# Tuning the lattice parameter a of ZrHf5N6 (P-6m2) by pressure

The question considered here is the pressure at which ZrHf5N6 (P-6m2) attains a lattice parameter a of 3.118 Å, with a tolerance of 0.003 Å. Calculations with AM05, carried out in SIESTA, are used to answer it. Calculations are available only at 0, 4, 8 and 16 GPa.

At 0 GPa, the starting point, the calculation gives 3.132 Å. Pressure usually shortens the lattice parameters, as is known. As the value so far is too high, the search continues with 8 GPa, which produces 3.103 Å. The last two results, joined by a straight line, point to about 3.9 GPa. The nearest available setting is used, at 4 GPa, and gives 3.118 Å. This meets the target of 3.118 Å. The search ends at 4 GPa, with 3.118 Å, after three runs.

A complete list of the runs, in the order in which they were made, is given in the table below.

| pressure (GPa) | a (Å) |
|---|---|
| 0 | 3.132 |
| 8 | 3.103 |
| 4 | 3.118 |